### Targeting a given bulk modulus within crystals of space group R3m that contain phosphorus

The search covers 8 crystals of space group R3m that contain phosphorus, with the aim of finding a bulk modulus of 77.0 GPa (tolerance 2.0 GPa). Candidates were calculated one after another with PBE+D3 in SIESTA.

Earlier calculations give the following values of the volume per atom for the candidates.

\begin{tabular}{lr}
\hline
candidate & volume per atom (Å³) \\
\hline
K4ZnAsP & 35.070 \\
Mg2PBr & 27.402 \\
Al5As3P2 & 22.293 \\
Mg2PI & 30.127 \\
GaIn4As2P3 & 26.470 \\
Al2AsP & 22.107 \\
Mg2PCl & 25.304 \\
Al2PN & 15.206 \\
\hline
\end{tabular}

Within crystals of space group R3m that contain phosphorus, earlier results link a larger volume per atom to a lower bulk modulus in most cases. The candidates were chosen on this basis.

For K4ZnAsP, the first candidate, the calculated bulk modulus is 17.7 GPa. The value lies below the target. Mg2PCl, whose volume per atom is smaller at 25.304 Å³, was calculated next and gives 33.1 GPa. This is below the target, so a crystal with a smaller volume per atom was chosen next: Al2PN, whose volume per atom is 15.206 Å³. It gives 113.0 GPa. The linear estimate from the last two results is a volume per atom of about 19.756 Å³. The closest remaining candidate is Al2AsP, with 22.107 Å³, and it yields 75.8 GPa. This crystal meets the criterion, and the search stops here.